# MnNi (CsCl type): setting the lattice parameter a with the pressure

Using PBEsol in VASP, we look for the pressure that brings the lattice parameter a of MnNi (CsCl type) to 2.842 Å, with a tolerance of 0.003 Å. The available settings are limited to 0, 5, 10 and 15 GPa.

The first calculation is done at 15 GPa. It comes out at 2.802 Å. Our current value is too low, and pressure usually shortens the lattice parameters. The search therefore moves to 10 GPa, which gives 2.822 Å.

A linear estimate from the last two runs points to about 5.0 GPa. The nearest setting we can use is 5 GPa, and it gives 2.844 Å. That is within the tolerance, so the search ends here.